Setting the volume per atom of LiNi2Sn (Heusler) by means of biaxial strain in the (110) plane

The volume per atom of LiNi2Sn (Heusler) depends on the biaxial strain in the (110) plane. The aim is a value of 13.603 Å³, within 0.030 Å³. The runs use PBE in SIESTA 5.4.2. Calculations are available only at -2, -1, 0, +1 and +2 %.

The search starts at 0 %. The result is 13.761 Å³.

A result that is too high calls for a change of setting. The change is chosen because stretching a crystal usually gives it more volume. -1 % is taken next. It yields 13.603 Å³.

This is within the tolerance. The search ends here.